The film height of SiSnSe2S2 (single layer) should come to 2.983 Å, within 0.005 Å. Runs with PBEsol in GPAW search for the biaxial strain in its plane that gives it. Runs are possible only at -1.2, 0, +1.2 and +2.4 %.

The first run, at 0 %, gives 2.949 Å.

The result is too low. To find the direction, a second run is made at +2.4 %, which gives 2.885 Å.

The linear estimate from the last two runs is about −1.3 %, so the next run is at −1.2 %, the nearest setting: 2.980 Å.

The target, 2.983 Å, is reached within tolerance, so the search ends here after three runs.